I want the minimum direct gap of SiC (P6_3mc) to come to 3.133 eV, within 0.006 eV, and I search for the shear strain between [11-20] and [0001] that achieves this with PBE+D3 calculations in CP2K. The crystal structures come from an earlier relaxation with PBE. For this exercise, runs are possible at 0, +1.8, +3.6 and +5.4 % only.

My first run, at +5.4 %, gives 3.071 eV. Because the first setting was already the last one available in its direction, a value that is too low leaves me with one side to search. I pick +1.8 % and obtain 3.171 eV. According to a linear estimate from the last two runs, about +3.2 % should hit the target. The nearest available choice is +3.6 %. It yields 3.132 eV. This meets the target of 3.133 eV within the tolerance, and the search stops.